# Target minimum direct gap in crystals of three elements

Using PBEsol+U in Quantum ESPRESSO, the minimum direct gap is calculated for candidates from 11 crystals of three elements in turn until one lies within 0.08 eV of 0.64 eV. The mean nearest-neighbour distance of each candidate is known from earlier calculations and is listed below.

```
candidate          mean nearest-neighbour distance (Å)
CaTiO3 (R3m)                                    1.9939
FeRuTe4 (P2/m)                                  2.5903
Zn2SeS (P-4m2)                                  2.3625
ScAgO2 (R-3m)                                   2.0683
MgCd2O3 (P-3m1)                                 2.2460
CrFeO3 (R3c)                                    1.9627
InCuO2 (P6_3/mmc)                               1.9270
ScCuSe2 (I-42d)                                 2.4652
Cd4Se3S (P-43m)                                 2.5772
BaTiTe3 (P3m1)                                  2.9486
Mg4ZnSe5 (I4/m)                                 2.6776
```

The candidates are crystals of three elements. For such crystals of three elements, earlier results link a larger mean nearest-neighbour distance with a smaller minimum direct gap in most cases. The choice relies on this link.

For the first candidate, FeRuTe4, the minimum direct gap comes out as 0.88 eV.

To bring the value down, Mg4ZnSe5 is calculated next, with a larger mean nearest-neighbour distance of 2.6776 Å. It yields 1.35 eV.

Contrary to the expected trend, Mg4ZnSe5 moved the value away from the target. The mean nearest-neighbour distance is therefore not the only factor, and the search goes on. To bring the value down, BaTiTe3 is calculated next, with a larger mean nearest-neighbour distance of 2.9486 Å. It yields 0.59 eV.

After three runs, BaTiTe3 gives 0.59 eV and meets the target.